**Screening crystals of space group I-42d for a chosen band gap**

Our task is to find, among 8 crystals of space group I-42d, a crystal with a band gap of 0.6 eV, within 0.1 eV. Each candidate is calculated in turn with rSCAN, using VASP. The geometries entering these calculations come from a prior relaxation with r2SCAN. As a guide, the following table gives the known mean atomic mass of each candidate.

| candidate | mean atomic mass (u) |
|---|---|
| In2BiAs | 128.4 |
| In2AsP | 83.9 |
| GeSnN2 | 54.8 |
| ZnSnP2 | 61.5 |
| MgSnAs2 | 73.2 |
| In2SbAs | 106.6 |
| ZnGeP2 | 50.0 |
| ZnGeAs2 | 72.0 |

For crystals of space group I-42d, earlier results suggest that the mean atomic mass and the band gap tend to move in opposite directions: a higher mean atomic mass mostly comes with a smaller band gap. This helps us choose among the candidates.

We start with ZnGeP2, whose band gap comes out as 1.4 eV. Since the result is too high, In2AsP comes next. Its mean atomic mass of 83.9 u is higher. The calculation gives 0.5 eV. The result lies close enough to the target of 0.6 eV, and this crystal is therefore the one sought.